We look for the pressure at which Si3Ge4Sn2C (P3m1) has a lattice parameter a of 3.7980 Å, within 0.0070 Å, and run GFN1-xTB calculations in tblite to find it. Runs exist only at the following settings: 0, 2, 4 and 8 GPa.

A first run at 0 GPa returns 3.9477 Å. Because the value is too high and pressure usually shortens the lattice parameters, the search chooses 2 GPa next. That run returns 3.9142 Å. From a linear estimate through the last two points, the target lies near 8.9 GPa. We take 8 GPa, the nearest setting, and get 3.7997 Å. That matches the target of 3.7980 Å within the tolerance, and the search ends after three runs.